**Finding a crystal with a chosen band gap among crystals that contain silicon**

We have 15 crystals that contain silicon. We want one with a band gap of 6.46 eV, give or take 0.20 eV. Each candidate is calculated in turn with r2SCAN+D3(BJ)-ATM in the unnamed code. Structure relaxation was done separately, with r2SCAN.

Each candidate's mean atomic mass is known in advance, as follows:

```
candidate,mean atomic mass (u)
SiGeSn2O8 (C2),38.8
Si2Ge3SnN8 (Pm),36.1
SiGe5Sn4 (Imm2),86.6
Ta3WSi8 (C2),79.3
HfSi3O8 (C222),32.6
SiGe4SnN8 (Pm),39.2
Si5GeN8 (I-4),23.2
TiSi2GeO8 (C2),25.4
Zr3HfSi8 (Cm),56.4
La2SiGeO7 (Cm),44.6
ZrSi3Ge2O12 (P1),28.5
Ge2SiN4 (Cc),32.8
Ti3WSi8 (Amm2),46.0
SiO2 (C222_1),20.0
In2SiGeO7 (Cm),40.2
```

Among crystals that contain silicon, a higher mean atomic mass mostly goes with a smaller band gap. Earlier results show this. It guides which candidate to try next. The first candidate is La2SiGeO7. Its band gap comes out as 4.91 eV. The result is too low. HfSi3O8 has a lower mean atomic mass, namely 32.6 u. It comes out at 5.38 eV. We are below the target. We pick a crystal with a lower mean atomic mass. That is Si5GeN8, with 23.2 u, and it gives 4.27 eV. This goes against the rule of thumb: Si5GeN8 lies further from the target. The mean atomic mass alone does not decide the outcome. We go on. We are below the target. We pick a crystal with a lower mean atomic mass. That is SiO2, with 20.0 u, and it gives 6.33 eV. That crystal meets the target of 6.46 eV. The search ends after four runs.